Which pressure brings the mean nearest-neighbour distance of BaAl4 (I4/mmm) to 2.810 Å, within 0.003 Å, was established by successive PBEsol calculations with GPAW 26.7.0. Only the settings 0, 1, 2 and 4 GPa can be examined, as the runs are restricted to these values.

At 0 GPa, the initial run yields 2.841 Å. Because pressure usually brings the atoms closer together, a result that is too high points to the side of the range where 1 GPa lies, and the run at that setting gave 2.824 Å. Drawing a straight line through the last two points suggests a setting of about 1.8 GPa. The calculation at 2 GPa, the nearest possible value, gives 2.808 Å. This is close enough to the target of 2.810 Å, and the search ended after three runs.